At which biaxial strain in the (001) plane does the mean nearest-neighbour distance of Sc2GeTe2Se2 (I-4m2) reach 2.736 Å, within 0.002 Å? To answer this I ran calculations with WC in GPAW. Please keep in mind that the runs are restricted to -3.6, -2.4, -1.2 and 0 %.

I began at 0 %, which gave 2.753 Å.

With the result too high, I relied on the fact that stretching a crystal usually moves its atoms apart. That points towards -2.4 %, which gave 2.735 Å.

As this is within the tolerance, no further runs were needed. The search took two runs in total.